Setting share of In replaced by Zn for a target lattice parameter c in In2TeC (R3m)

This entry seeks the share of In replaced by Zn at which In2TeC (R3m) has a lattice parameter c of 22.6076 Å. A deviation of 0.0500 Å is accepted. The runs use SevenNet-l3i5 in SevenNet 0.13.0. The permitted settings are 0, 7.14, 12.5 and 25 %. Runs at other settings are not possible.

The first run, at 12.5 %, gives 22.7583 Å.
The value is too high. One run gives no direction. The second run, at 0 %, yields 22.3427 Å.
By a linear estimate, the target lies near 8.0 %. The next run uses 7.14 %, which is nearest. It gives 22.4961 Å.
Between 7.14 % and 12.5 % there is no further setting. Their results enclose the target of 22.6076 Å. Each misses the tolerance. The best available result is 22.4961 Å, from 7.14 %. Interpolating linearly gives about 9.4 % for the target.